Among 15 crystals that contain magnesium, I'm looking for one whose maximum zone-centre phonon frequency without LO shift comes to 722.34 cm⁻¹, within 30.00 cm⁻¹. Method: PBEsol in VASP, one candidate per run. For each candidate, the mean nearest-neighbour distance from earlier calculations is as follows.

| candidate | structure | mean nearest-neighbour distance (Å) |
|---|---|---|
| MgZnW2O8 | P2 | 1.8811 |
| MgGaInSe4 | R3m | 2.5317 |
| MgBe3O4 | Pm | 1.6678 |
| MgAgPdSn | F-43m | 2.8324 |
| Mg2BiCl | R3m | 2.6485 |
| MgZn3O4 | Cm | 1.9692 |
| Mg2Sc6N | Fm-3m | 2.4202 |
| LiMgAlF6 | P312 | 1.8578 |
| Mg4ZnO5 | Immm | 2.1026 |
| Sr2MgMoO6 | I4/m | 2.0623 |
| MgIn2Te4 | I-4 | 2.8052 |
| Mg3Se2S | Imm2 | 2.4900 |
| Mg5ZnTe6 | P-31m | 2.9153 |
| Mg3Se2S | I-4m2 | 2.5135 |
| MgAuSn | half-Heusler | 2.7782 |

For crystals that contain magnesium, previous results show the maximum zone-centre phonon frequency without LO shift is mostly lower where the mean nearest-neighbour distance is larger. We use this to pick the next candidate.

I started with Mg3Se2S (Imm2), which gives a maximum zone-centre phonon frequency without LO shift of 330.33 cm⁻¹.

That's too low, so next is a crystal with a smaller mean nearest-neighbour distance: LiMgAlF6, at 1.8578 Å. It gives 575.54 cm⁻¹.

Too low. Going to a smaller mean nearest-neighbour distance, I picked MgBe3O4 (1.6678 Å), which gives 898.49 cm⁻¹.

Nothing found after three runs. The goal was 722.34 cm⁻¹, and the results point to a mean nearest-neighbour distance somewhere between 1.6678 Å and 1.8578 Å. No candidate left to try sits in that range. The nearest value came from LiMgAlF6, with 575.54 cm⁻¹.